Finding the right biaxial strain in the (11-20) plane for the volume per atom of K3I2Cl (P-3m1)

To find the biaxial strain in the (11-20) plane at which K3I2Cl (P-3m1) has a volume per atom of 37.390 Å³ (within 0.100 Å³), I did a series of PBEsol runs with the unnamed plane-wave code. The calculations can only be run at -2.4, -1.2, 0, +1.2 and +2.4 %.

At 0 %, the starting point, the result was 38.423 Å³.

So far the value had come out too high. As stretching a crystal usually gives it more volume, the sensible next step was -1.2 %, and that run gave 37.891 Å³.

A straight line through the last two runs reaches the target at about -2.3 %. The nearest available setting is -2.4 %, which gave 37.364 Å³.

That falls within the tolerance, so no further runs were needed.